The question is which of 9 films with (110) faces has an ionisation energy of 4.662 eV, within 0.050 eV. The ionisation energy is calculated with LDA in VASP, one candidate at a time. All structures were first relaxed with PBE and then used for these calculations.

The table below lists the band gap of every candidate, taken from earlier calculations.

```json
[
  {"candidate": "CdS(110)", "crystal structure": "zinc blende", "film": "6.3 Å", "band gap (eV)": 1.60},
  {"candidate": "Ga2Ag2TeS3(110)", "crystal structure": "–", "film": "8 Å, Te at the surface", "band gap (eV)": 1.56},
  {"candidate": "CdBiS2Br(110)", "crystal structure": "C2/m", "film": "7.8 Å", "band gap (eV)": 1.87},
  {"candidate": "GaAs(110)", "crystal structure": "zinc blende", "film": "8.1 Å", "band gap (eV)": 0.99},
  {"candidate": "ZnSe2(110)", "crystal structure": "Pa-3", "film": "6.7 Å", "band gap (eV)": 0.63},
  {"candidate": "SiC(110)", "crystal structure": "zinc blende", "film": "15.5 Å, H-capped", "band gap (eV)": 1.63},
  {"candidate": "Ge5Sn(110)", "crystal structure": "C2/m", "film": "7.9 Å, H-capped", "band gap (eV)": 1.21},
  {"candidate": "AlAs(110)", "crystal structure": "zinc blende", "film": "8.1 Å", "band gap (eV)": 1.11},
  {"candidate": "GeSnH(110)", "crystal structure": "–", "film": "9 Å, H-capped, H at the surface", "band gap (eV)": 0.47}
]
```

For films with (110) faces, earlier results link a larger band gap with a higher ionisation energy in most cases, which indicates where to look next.

The search opens with Ga2Ag2TeS3(110), at 5.757 eV. Since the result exceeds the target, the next choice is ZnSe2(110), whose band gap of 0.63 eV is smaller. It yields 5.307 eV. With the result above the target, the search moves to a smaller band gap and takes GeSnH(110) (0.47 eV), which gives 4.659 eV. After three runs, GeSnH(110) gives 4.659 eV and meets the target.